For ZnGeN2 (P3m1), the question is which thickness of a film with (11-20) faces gives an ionisation energy of 5.12 eV within 0.03 eV. It is answered with PBEsol calculations, run in VASP. The choice is limited to 4.8, 6.4, 7.9 and 9.5 Å, since these are the only settings at which runs can be made.

The search starts at 6.4 Å, with a result of 5.39 eV.

With the result too high and only one point so far, a second run at 4.8 Å is needed. It yields 5.64 eV.

The change went the wrong way. A run at 7.9 Å, on the other side, follows and gives 5.21 eV.

The value moved toward the target without reaching it. Going further, to 9.5 Å, gives 5.11 eV.

The result lies within the tolerance, and the search stops here.